This entry searches 11 crystals that contain germanium for one with a minimum direct gap of 3.6 eV, within 0.1 eV. Candidates are calculated one by one with PBE in VASP.

Known mean nearest-neighbour distance, taken from earlier calculations, per candidate:

| candidate | mean nearest-neighbour distance (Å) |
|---|---|
| Zn3GeTeSe2S (Pm) | 2.485 |
| ZrHf2GeO8 (P-42m) | 1.971 |
| ZrTiGe2O6 (P4mm) | 1.961 |
| Ge2CO6 (C2) | 1.559 |
| TiGeO3 (P4mm) | 1.918 |
| SiGeO4 (P2/c) | 1.802 |
| SiGe2C3 (P3m1) | 1.938 |
| Si5GeSnC5 (R3) | 1.959 |
| ZrGe2N4 (R3m) | 1.988 |
| Hf3GeO8 (Pmmm) | 2.031 |
| Ge2As2Te4S (Cm) | 2.598 |

For crystals that contain germanium, earlier results indicate that the minimum direct gap is mostly smaller where the mean nearest-neighbour distance is larger. The search uses this to decide which candidate to try. The search starts with Zn3GeTeSe2S. The result is 1.3 eV. Below the target. A smaller mean nearest-neighbour distance is needed, so TiGeO3 comes next, with 1.918 Å. Its result is 2.7 eV. Too low. Next is a crystal with a smaller mean nearest-neighbour distance, SiGeO4 at 1.802 Å. Result: 2.9 eV. Too low, so the search moves to a smaller mean nearest-neighbour distance. Ge2CO6 has 1.559 Å and gives 3.6 eV. This crystal meets the target. Done.